## Tuning the mean nearest-neighbour distance of MgCdTe2 (R3m) through the biaxial strain in the (0001) plane

The aim of this part of the work was to locate the biaxial strain in the (0001) plane for which the mean nearest-neighbour distance of MgCdTe2 (R3m) equals 2.779 Å within a tolerance of 0.002 Å. The calculations were carried out with PBEsol in GPAW 26.7.0. Since runs are possible only at -3, -2, -1 and 0 %, the answer is restricted to these values.

The search started from 0 %, which gives a value of 2.790 Å. It is known that stretching a crystal usually moves its atoms apart. As the current result was too high, this pointed to -2 % as the next setting, and the run there gave 2.769 Å. From a linear estimate through the previous two runs, the target should lie at about -1.0 %. The closest setting that can be used is -1 %, and it gives 2.780 Å. The result is thus within the tolerance, and the search concluded after three runs in total.